Goal: find the biaxial strain in the (001) plane at which the strain normal to the plane of Si2GeO6 (C222) reaches 0.555 %, within 0.100 %. Calculated with rigid-ion Morse in LAMMPS. We can compute at -1, -0.5, +0.5 and +1 % and at no other settings.

First run at -1 %: 1.232 %. -0.5 % is next, because a crystal that is stretched in a plane usually gets thinner across it and the value so far is too high. It gives 0.622 %. That is within the tolerance. We stop here.